### On the pressure required for a given lattice parameter a of H4C9N2O (C2/m)

Which pressure brings the lattice parameter a of H4C9N2O (C2/m) to 9.9674 Å, within 0.0200 Å? Calculations with HSE06+D3(BJ) in the unnamed code can answer this. It should be said that the calculations are restricted to 0, 1, 2 and 4 GPa.

At 2 GPa, the calculation gives 10.1538 Å. Because pressure usually shortens the lattice parameters, and the current value is too high, the appropriate next step is 4 GPa. The run there gives 9.9628 Å. This meets the target within the tolerance. The search is complete after two runs.